Finding the strain along [0001] under uniaxial stress that gives GaN (wurtzite) a chosen transverse strain

The strain along [0001] under uniaxial stress is varied for GaN (wurtzite). The aim is a transverse strain of -0.199 %, with a tolerance of 0.040 %. VASP 6.6.1 computes each run with PBE. Only the following settings can be computed: -2, -1, +1 and +2 %.

The search begins at -2 %. This gives 0.386 %. The value so far is too high. We know that a crystal that is stretched in one direction usually shrinks across it. The next setting is therefore +1 %. It gives -0.172 %. This is within the tolerance. The search ends.